Which pressure gives Na2S (P6_3/mmc) a minimum direct gap of 2.01 eV, to within 0.03 eV? Calculations with PBE in VASP 6.6.1 are used to find out. Consider only 0, 2, 4 and 8 GPa, since runs at any other setting are not possible here.

We begin at 8 GPa and obtain 2.30 eV.
The first value is too high, and it was obtained at an end of the range. Only one direction is left. Setting 4 GPa gives 2.02 eV.
This meets the target of 2.01 eV within the tolerance. The search ends after two runs.